A survey of crystals of space group P-43m for a chosen bulk modulus

Which of 10 crystals of space group P-43m has a bulk modulus of 54 GPa, within 1 GPa? The bulk modulus is determined for one candidate at a time with UPET using PET-MAD-S 1.6+D3(BJ).

As a starting point, the volume per atom of every candidate is available from earlier calculations, and these values are given in the following table.

| candidate | volume per atom (Å³) |
|---|---|
| Cd4Te3Se | 32.981 |
| Hg4Te3Se | 33.448 |
| Ga3InSb4 | 29.910 |
| GaIn3P4 | 23.912 |
| In4SbAs3 | 29.506 |
| Al4As3P | 21.986 |
| Hg4TeSe3 | 30.630 |
| Cd4TeSe3 | 29.880 |
| Al4AsP3 | 20.792 |
| LuSc3N4 | 14.743 |

Since earlier results for crystals of space group P-43m show that those with a larger volume per atom mostly have a lower bulk modulus, the volume per atom of each candidate offered a guide to where its bulk modulus would lie.

The first calculation, for Cd4TeSe3, returns 47 GPa.

Since the target is undershot, the next candidate is In4SbAs3, whose volume per atom is smaller at 29.506 Å³, and it returns 54 GPa.

This value matches the target of 54 GPa within the tolerance, so this crystal is the one sought.